At what share of Si replaced by Ge does the lattice parameter a of Si3Sn (P3m1) reach 4.18 Å, to within 0.01 Å? We answer this with calculations using PBE in CP2K. Only the settings 0, 33.3, 66.7 and 100 % are open to calculation, and no values in between can be tried.

The search opens with a run at 0 %, which gives 4.06 Å. Starting at an end of the range gave a value that was too low. That leaves a single direction to search in, and the next choice is 33.3 %. It yields 4.12 Å. The last two points, joined by a straight line, reach the target at about 67 %. At 66.7 %, the nearest setting, the result is 4.17 Å. The search is finished, since this value is close enough to 4.18 Å. It took three runs.